Wanted is the biaxial strain in the (0001) plane at which the in-plane stress of Nb3Al2Mo3 (R32) comes to −3.346 GPa, give or take 0.600 GPa. The answer comes from calculations with PBE in CP2K. Runs are possible only at -2, -1, +1 and +2 %.

At +2 %, the first calculation gives 5.060 GPa. So far the value is too high. It is known that more stretching needs more tensile stress. This points to −1 % as the next setting. The result is −2.936 GPa. This is within the tolerance of the target. The search ends with two runs in total.